The share of Mg replaced by Cd at which the effective hole mass of Mg3Zn5O8 (Pm) attains 0.3 mₑ, within 0.1 mₑ, was located by means of r2SCAN calculations in VASP 6.6.1. Runs are available at 0, 33.3, 66.7 and 100 % and at no other settings.

An initial calculation at 33.3 % returned 0.7 mₑ. With the value too high and only one run available, the direction was uncertain, so a second calculation was carried out at 66.7 %. It gave 0.6 mₑ. Since the step did not go far enough, the next point was taken beyond it, at 100 %, giving 0.3 mₑ. The result is within the tolerance, and no further runs were needed. In total the search took three runs.